### Finding the strain along [001] under uniaxial stress that gives YAs (rock salt) a chosen volume per atom

Problem: find the strain along [001] under uniaxial stress for which the calculated volume per atom of YAs (rock salt) lies within 0.02 Å³ of 23.34 Å³. Method: PBEsol, in VASP 6.6.1. Only the following settings are available for runs: -2.25, -1.5, -0.75 and 0 %.

At −1.5 %, the starting point, the result is 23.48 Å³.

Because stretching a crystal usually gives it more volume, a result that is too high points toward −2.25 %. Running at −2.25 %, we obtain 23.34 Å³.

We have reached the target of 23.34 Å³ within the tolerance, which ends the search.